Search for a specified bulk modulus in crystals of space group P-3m1 that contain phosphorus

This section identifies which of 15 crystals of space group P-3m1 that contain phosphorus reaches a bulk modulus of 90.0 GPa to within 5.0 GPa. Each candidate is calculated in turn with PET-OMat-S in UPET.

Earlier calculations provide the volume per atom of each candidate, listed as follows.

| candidate | volume per atom (Å³) |
|---|---|
| MgVAsP | 17.0 |
| BaSrIn4P4 | 27.8 |
| MnNiP2 | 12.6 |
| NaLi2LaP2 | 19.2 |
| VMnP2 | 12.8 |
| BaSrPt2P2 | 23.5 |
| BaZrP2O8 | 15.6 |
| Mg3P2 | 19.6 |
| MnMoP2 | 13.6 |
| BaSrPt2AsP | 24.5 |
| NiMoP2 | 13.5 |
| Al7InP8 | 16.9 |
| CrNiP2 | 12.6 |
| TiMnP2 | 14.5 |
| MnCrP2 | 12.5 |

Earlier results for crystals of space group P-3m1 that contain phosphorus show that those with a larger volume per atom mostly have a lower bulk modulus. This guides the choice of candidates. As the first candidate, MnCrP2 has a bulk modulus of 152.8 GPa. Since the result exceeds the target, the next candidate has a larger volume per atom. This is Mg3P2 (19.6 Å³), which gives 61.7 GPa. A straight line through the two most recent results meets the target at a volume per atom near 17.4 Å³. The nearest remaining candidate, MgVAsP with 17.0 Å³, gives 88.3 GPa. It is the crystal that was looked for, and the search ends here.